The task is to determine the biaxial strain in the (010) plane at which the mean nearest-neighbour distance of Na2Cu4S3 (C2/m) reaches 2.427 Å, within 0.002 Å. This is addressed by calculations with SevenNet-0 in SevenNet. Only the following settings can be evaluated: -2.4, -1.2, 0, +1.2 and +2.4 %.

At 0 %, the initial run gives 2.418 Å. At this stage the result is too low. It is known that stretching a crystal usually moves its atoms apart. The search therefore moves to +2.4 %, where the value is 2.438 Å. Using a linear estimate from the last two runs, the target lies at about +1.1 %. The nearest available setting, +1.2 %, gives 2.428 Å. This meets the tolerance, and the search is complete after three runs.